The biaxial strain in the (001) plane is adjusted until the maximum zone-centre phonon frequency without LO shift of WMoO6 (P4/mmm) lies within 5.00 cm⁻¹ of 909.24 cm⁻¹. Each run uses PBE as implemented in the unnamed plane-wave code. Only the settings 0, +0.5, +1 and +1.5 % are accessible in the calculations.

Starting at +1.5 %, the calculation returns 893.88 cm⁻¹.
The first run was made at an extreme setting. Its result was too low. This left only the settings on one side as candidates. The next choice was +0.5 %, which gave 941.56 cm⁻¹.
Following a straight line through the two latest results, the target should lie near +1.18 %. The run is made at +1 % and yields 917.54 cm⁻¹.
The settings +1 % and +1.5 % are adjacent in the available range. The target, 909.24 cm⁻¹, falls between their results. Neither result is within the tolerance, so no setting meets the target. The nearest result comes from +1 % and is 917.54 cm⁻¹. Linear interpolation between the two places the target at about +1.18 %.